This search looks for the strain along [1-100] under uniaxial stress at which the volume per atom of NaNbN2 (R-3m) hits 11.87 Å³ to within 0.01 Å³, using r2SCAN as implemented in VASP. Only -1, 0, +1 and +2 % are available as settings for a run.

The first run, at +1 %, gives 11.95 Å³. The value so far is too high. Since stretching a crystal usually gives it more volume, the next setting to try is 0 %, which gives 11.87 Å³. This is close enough. The answer is 0 %, with 11.87 Å³.